We search 10 crystals that contain selenium for a density of 6.07 g/cm³, within 0.08 g/cm³, and calculate the density for one candidate at a time with LDA in CP2K 2026.2. The table below lists the known mean atomic mass of each candidate.

```
candidate,mean atomic mass (u)
TiSn3Te2Se2S4 (Cm),79
Mg3Te2Se (P3m1),68
Sb2As2Te3Se3 (Cm),101
Zr3TiSe8 (P-43m),79
In8Te2Se3S3 (P3m1),94
GeSn3Se8 (C2/m),88
GaInTeSe (Pbcm),98
MgZn2CdSe2S2 (Cm),61
MgCd2SeS2 (P3m1),65
InAgTeSe (P1),107
```

The choice follows a trend from earlier results. In crystals that contain selenium, the density is mostly higher when the mean atomic mass is higher.

We start with Mg3Te2Se, whose density comes out at 3.69 g/cm³. This is below the target, so we pick a crystal with a higher mean atomic mass next: Sb2As2Te3Se3, with a mean atomic mass of 101 u. It gives 6.30 g/cm³. From a linear estimate based on the last two results, we expect the target near a mean atomic mass of 98 u. The nearest remaining candidate is GaInTeSe, at 98 u, which yields 6.25 g/cm³. We fit a straight line to the last two results and obtain a mean atomic mass of about 87 u for the target. The closest remaining candidate, GeSn3Se8 with 88 u, gives 6.13 g/cm³. The search stops here, after four runs, because this crystal meets the target closely enough.